## Search among crystals that contain magnesium for a target minimum direct gap

Among 12 crystals that contain magnesium, the one with a minimum direct gap of 2.396 eV, within 0.070 eV, is sought. The minimum direct gap is calculated with PBE0@PBE in GPAW 26.7.0 for one candidate at a time. The crystal structures used here had been relaxed beforehand with PBE. The following table gives the known mean atomic mass of every candidate.

| candidate | structure | mean atomic mass (u) |
|---|---|---|
| MgZn2CdS4 | P3m1 | 49 |
| MgZn5S6 | Cm | 45 |
| Mg2SiSnAs4 | C2 | 62 |
| BaMgTe4 | P2_1/c | 112 |
| Mg2Cd3Te4Se | Cm | 98 |
| CaMg2As2 | P-3m1 | 48 |
| LaMgTlMoO6 | F-43m | 56 |
| Mg4Te2SeS | Pm | 58 |
| MgCd2SnS4 | Pmm2 | 62 |
| Mg4Al6SO12 | I-43m | 21 |
| MgSn2O5 | Cmcm | 43 |
| MgTe | rock salt | 76 |

Earlier results for crystals that contain magnesium show that those with a higher mean atomic mass mostly have a smaller minimum direct gap. This is used to guide the choice of candidates.

1. A first calculation is made for CaMg2As2, yielding 2.879 eV.
2. This result is above the target, so a crystal with a higher mean atomic mass is taken next: Mg4Te2SeS, whose mean atomic mass is 58 u. It gives 2.998 eV.
3. Contrary to expectation, Mg4Te2SeS gives a value further from the target. This indicates that the mean atomic mass is not all that counts, and further candidates are considered. A higher mean atomic mass is sought in the next candidate because the last result lies above the target. This leads to MgTe, with 76 u, which gives 3.578 eV.
4. The calculation of MgTe does not follow the rule of thumb, as the result moved away from the target. Other factors besides the mean atomic mass are thus involved, and the search continues. A higher mean atomic mass is sought in the next candidate because the last result lies above the target. This leads to Mg2Cd3Te4Se, with 98 u, which gives 2.497 eV.
5. A higher mean atomic mass is sought in the next candidate because the last result lies above the target. This leads to BaMgTe4, with 112 u, which gives 2.365 eV.

This crystal is therefore accepted as the one looked for, and the search is concluded.